Work function among films that contain copper

The question addressed here is which of 11 films that contain copper has a work function of 5.42 eV, within 0.06 eV. The work function is calculated for one candidate at a time with LDA in GPAW. The table below lists the mean nearest-neighbour distance of every candidate, taken from earlier calculations.

| candidate | crystal structure | film | mean nearest-neighbour distance (Å) |
|---|---|---|---|
| AlCu2Ru2(001) | – | 7 Å, Cu at the surface | 2.536 |
| TiCu(110) | P4/mmm | 7.4 Å | 2.557 |
| CuAgF4(001) | P2_1/c | 8.0 Å | 1.871 |
| Al2CoCu(110) | P4/mmm | 6.0 Å | 2.424 |
| CuW(001) | Cmme | 8.0 Å | 2.480 |
| CuBiSeO(100) | P4/nmm | 5.8 Å | 2.277 |
| NiCu(0001) | – | 8 Å, Cu at the surface | 2.419 |
| Hf2Cu(110) | I4/mmm | 8.8 Å | 2.666 |
| Al4Cu2AgAu(110) | – | 8 Å, Au at the surface | 2.576 |
| MgCuO2(001) | – | 8 Å, Cu at the surface | 2.081 |
| Al2CuAg(110) | – | 8 Å, Ag at the surface | 2.588 |

In films that contain copper, a larger mean nearest-neighbour distance has usually been associated with a smaller work function. This observation, limited to films that contain copper, guides the order in which candidates are examined.

For CuBiSeO(100), the first candidate, the work function is found to be 4.18 eV. The value lies below the target. The next candidate is therefore CuAgF4(001), with a smaller mean nearest-neighbour distance of 1.871 Å, and its calculation yields 6.86 eV. A linear estimate based on the last two calculations gives a mean nearest-neighbour distance of approximately 2.089 Å. The search continues with MgCuO2(001), whose mean nearest-neighbour distance of 2.081 Å is the nearest available, and obtains 5.71 eV. Taken together with the guiding rule, the results place the mean nearest-neighbour distance of the desired crystal between 2.081 Å and 2.277 Å, in keeping with the target of 5.42 eV. No candidate yet to be examined has a mean nearest-neighbour distance in this range, and the search therefore concluded without a result. Of the crystals computed, MgCuO2(001) came closest, with 5.71 eV.